### Screening of crystals that contain aluminium by band gap

Target: band gap of 5.662 eV, within 0.100 eV, among 13 crystals that contain aluminium. Method r2SCAN+D3(BJ), program VASP 6.6.1, one candidate per run. Earlier calculations give the formation energy of all candidates. They are collected in the following table.

\begin{tabular}{lr}
\hline
candidate & formation energy (eV/atom) \\
\hline
Al2AsP (R3m) & -0.6572 \\
AlIn7S8 (Cm) & -0.7823 \\
AlPSe4 (I222) & -0.4562 \\
AlBAsN (Amm2) & -0.6458 \\
Al3In2As5 (R3m) & -0.4836 \\
AlGaBN3 (Cm) & -0.7319 \\
AlB7N8 (Cm) & -1.2563 \\
AlAuSe2 (I-42d) & -0.5421 \\
Al2O3 (C2/m) & -3.3862 \\
AlB2N3 (P-6m2) & -0.6620 \\
GaAlN2 (Cmmm) & -1.1737 \\
Al2Ga4Se3S3 (Cm) & -0.8265 \\
Al3B5Sb8 (P3m1) & 0.4280 \\
\hline
\end{tabular}

Among crystals that contain aluminium, earlier results indicate that a higher formation energy mostly goes with a smaller band gap. The choice of candidates was guided by this.

The search begins with AlPSe4, which gives 1.611 eV. Too low. Next is AlB7N8, whose formation energy is lower (−1.2563 eV/atom). Result: 2.221 eV. Below target, hence a candidate with a lower formation energy: Al2O3 (formation energy −3.3862 eV/atom) gives 5.657 eV. The crystal sought is therefore this one. No further candidates were examined.